At which biaxial strain in the (0001) plane does the density of LiGaS2 (P-3m1) reach 3.805 g/cm³, within 0.020 g/cm³? You answer this with PBEsol calculations in ABINIT. For this task, you pick your runs from -3, -1.5, 0, +1.5 and +3 % and from nothing else.

The search begins at 0 %, which gives 3.625 g/cm³.
The current value is too low. From physics we know that stretching a crystal usually lowers its density, so −3 % is the sensible next choice. It yields 3.805 g/cm³.
That meets the target within the tolerance. The search ends here, after two runs.